We screen 17 crystals of four elements for a volume per atom of 14.70 Å³, with a tolerance of 0.70 Å³. Each calculation uses PET-OMat-S in UPET and treats a single candidate.

Each candidate is listed with its known mean atomic mass.

```
candidate    structure  mean atomic mass (u)
Ba2SrTi3O9      P4/mmm                    43
Ge2Sn2TeS3        Pmmm                    76
AlIn6Sb5As2        R3m                   105
Ti2TaMoSi4        Pmm2                    61
LiZr2FeO6         Amm2                    34
SrMg2AsP          P3m1                    48
In4TeSe2S           Cm                    97
YAlGa2N4            Pm                    39
CoNi2PdB4           Pm                    41
ScGa2InO6           R3                    40
Y3Sc2Al3N8          Cm                    34
Al3BiSbAs         P3m1                    81
Ge4PbTe3Se2       I4mm                   104
ZnBe2CdSe4          Cm                    64
Mg3TeSeS          Imm2                    52
Hf2Si2Ge3C        Amm2                    80
LiMgHgPd         F-43m                    85
```

In earlier results for crystals of four elements, a higher mean atomic mass usually accompanies a larger volume per atom. Candidates are chosen with this in mind.

We start with In4TeSe2S, which gives 29.91 Å³.

This exceeds the target. The next candidate has a lower mean atomic mass. We choose SrMg2AsP, with 48 u, which yields 24.48 Å³.

The value lies above the target, so we move to a lower mean atomic mass. LiZr2FeO6 has 34 u and gives 14.32 Å³.

This crystal is therefore the one sought, and the search ends.